Selecting from films that contain aluminium by electron affinity

Sought: a crystal among 12 films that contain aluminium with an electron affinity of 3.748 eV, to within 0.080 eV. Calculations use WC in GPAW 26.7.0, one candidate after another. The calculations start from structures already relaxed with r2SCAN. The following values of band gap for the candidates come from earlier calculations.

```
candidate,crystal structure,film,band gap (eV)
GaAlN2(100),Pca2_1,13.6 Å,2.247
Al2SiGeO7(010),Cm,11.8 Å,2.982
Al2InSb3(100),I-4m2,11.1 Å,0.533
AlInAsP(100),Pmn2_1,4.1 Å,1.844
InAlSb2(11-20),P3m1,8.9 Å,1.040
AlBN2(11-20),P3m1,7.1 Å,2.564
Al4InSb4P(100),I-4,19.2 Å,0.659
AlGaSbAs(11-20),R3m,8.3 Å,0.847
Al4CO4(010),Cmc2_1,8.6 Å,0.577
Li5AlO4(010),Pmmn,6.4 Å,3.176
Al3AsPN(11-20),P3m1,5.5 Å,0.661
Al3InN4(010),Cm,8.0 Å,1.577
```

Among films that contain aluminium, a larger band gap mostly goes with a smaller electron affinity, according to earlier results. The choice of candidate follows this.

1. The first calculation, for Al3InN4(010), gives 3.836 eV.
2. Since the value is too high, AlInAsP(100) follows, with its larger band gap of 1.844 eV. The result is 3.772 eV.

This crystal meets the target within the tolerance, which ends the search.